## Al5Ga3As8 (Cm): setting the volume per atom by strain along [001] under uniaxial stress

Using GPAW with r2SCAN, we look for the strain along [001] under uniaxial stress at which the volume per atom of Al5Ga3As8 (Cm) comes to 23.21 Å³, to within 0.01 Å³. Sampling is restricted to 0, +0.75, +1.5 and +2.25 %, with nothing in between.

At +0.75 %, the first run gives 23.02 Å³. So far the result is too low. Because stretching a crystal usually gives it more volume, the search turns to +1.5 %. The run there gives 23.11 Å³. A straight line through the last two runs reaches the target at about +2.33 %. The nearest available setting, +2.25 %, gives 23.21 Å³. This falls within the tolerance, so the search for 23.21 Å³ ends with three runs.